At what pressure does Zn4PbSe5 (I4/mmm) have a density of 7.477 g/cm³, within 0.030 g/cm³? Calculations with PBEsol in VASP 6.6.1 answer this. Runs exist for 0, 2, 4 and 6 GPa only.

The first run, at 0 GPa, gives 6.958 g/cm³. It is known that pressure raises the density. With the current value too low, the next run uses 2 GPa and yields 7.150 g/cm³. The last two runs, joined by a straight line, point to roughly 5.4 GPa. 6 GPa is the closest setting available and yields 7.489 g/cm³. The search is complete after three runs, since the result lies within the tolerance.